The question is which biaxial strain in the (0001) plane brings the density of Ti2FeNiO6 (R3) to 4.677 g/cm³, within 0.009 g/cm³. Runs with SevenNet-0 in SevenNet are used to find it. Only the settings -2, -1, 0, +1 and +2 % are accessible in the calculations.

The first run, at 0 %, gives 4.776 g/cm³. The value obtained so far was too high. It is known that stretching a crystal usually lowers its density. The next run therefore used +1 %, on the side this points to. It gave 4.729 g/cm³. Following a straight line through the two latest results, the target should lie near +2.1 %. The run is made at +2 % and yields 4.683 g/cm³. With this result, the target of 4.677 g/cm³ is met within the tolerance. The search is complete.